### Selecting among crystals that contain antimony by band gap

The question here is which of 9 crystals that contain antimony has a band gap of 0.34 eV, within 0.06 eV, with the band gap calculated for one candidate at a time at the HSE06 level in VASP 6.6.1. The geometries entering these calculations stem from an earlier relaxation with PBEsol. The following table records the mean atomic mass, already known for every candidate.

| candidate | structure | mean atomic mass (u) |
|---|---|---|
| LuNiSb | half-Heusler | 118.47 |
| TaSbO5 | Amm2 | 54.67 |
| Sn2SbI | P-6m2 | 121.52 |
| Al2GaSb2N | P3m1 | 63.54 |
| Ga5Sb2AsP2 | Pm | 72.90 |
| Sc2BiSb | P4/mmm | 105.16 |
| BiSbS3 | C2 | 85.38 |
| Fe4Sb3AsS4 | P1 | 65.99 |
| InAuSb2 | P-4m2 | 138.83 |

Earlier results for crystals that contain antimony show that those with a higher mean atomic mass mostly have a smaller band gap, and this trend guided the choice of candidates.

Beginning with Ga5Sb2AsP2, one obtains a band gap of 1.00 eV. As the result exceeds the target, the search turns to a crystal with a higher mean atomic mass, namely BiSbS3 (85.38 u), and obtains 1.38 eV. That BiSbS3 moves the result away from the target shows the limits of the rule of thumb, since the mean atomic mass is not all that counts. Because the last value is too high, LuNiSb is chosen next for its higher mean atomic mass of 118.47 u, yielding 0.38 eV. This crystal is therefore the one that was sought, and the search ended there.